The question here is which of 13 crystals of space group Cmmm reaches a formation energy of −1.7231 eV/atom, give or take 0.0900 eV/atom. We calculated the formation energy one candidate at a time, using r2SCAN in the unnamed code. We start from the mean nearest-neighbour distances of the candidates, which were calculated before:

```
candidate,mean nearest-neighbour distance (Å)
AlWSe2S2,2.40
Ti2SiGe,2.60
VSnO4,1.94
La4TeSO4,2.60
Zr3TaC4,2.30
Ba2Cu3O5,2.08
TaSO,2.18
ScWO4,1.97
SrZn4Cu,2.67
HfTi2Pb3O9,2.09
AuBiF4,2.28
MoSnO4,2.03
LaCdNiSi,2.58
```

Among crystals of space group Cmmm, earlier results show that a higher formation energy is mostly found where the mean nearest-neighbour distance is larger. This guided our choice.

1. First we calculated ScWO4: −2.8477 eV/atom.
2. That falls short of the target. Moving to a larger mean nearest-neighbour distance, we tried AuBiF4 at 2.28 Å, which gives −1.6684 eV/atom.

This crystal fits the target of −1.7231 eV/atom, and the search ends after two runs.